The target is a lattice parameter b of 4.028 Å for Ga3InAs3P (Pm), within 0.001 Å, and the setting to find is the share of Ga replaced by Al. The runs used PET-OMAD-S in UPET 0.3.1. The available settings for runs are 0, 33.3, 66.7 and 100 %, and no others.

The first run, at 33.3 %, gives 4.032 Å. That is too high, and one run does not show which way to go, so the second run is at 100 %. It gives 4.039 Å. Wrong direction. The next run is at 0 %, on the opposite side, and gives 4.026 Å. No setting reaches the target of 4.028 Å within the tolerance. The target lies between the results for 0 % and 33.3 %, which are neighbouring settings, but neither result is close enough. The closest is 0 %, at 4.026 Å. A straight line between the two results reaches 4.028 Å at about 11 %.